Sheets that contain tin selected by their ionisation energy

The aim is to find, among 10 sheets that contain tin, a crystal with an ionisation energy of 8.51 eV, allowing 0.02 eV. Calculations with PBEsol in SIESTA are done for one candidate after another. For each candidate, the table below lists the mean nearest-neighbour distance obtained in earlier calculations.

```
candidate,mean nearest-neighbour distance (Å)
SnPbBr4,3.0048
HfSnSeS3,2.5693
Hf2SnS6,2.5153
TiSn2S6,2.5035
SnPbI4,3.1923
SnSe2,2.7405
CrSnTe3,2.7639
SnO2,2.1274
SnPbI2Br2,3.0736
HfSn2Se6,2.7040
```

For sheets that contain tin, earlier results indicate that the ionisation energy is mostly lower where the mean nearest-neighbour distance is larger. This relation helps in choosing which candidate to try.

For HfSn2Se6, the first candidate, the calculated ionisation energy is 5.99 eV. Being below the target, this result leads us to SnO2, which has a smaller mean nearest-neighbour distance of 2.1274 Å. The calculation returns 8.51 eV. That crystal meets the target within the tolerance, so the search concludes here, having taken two runs.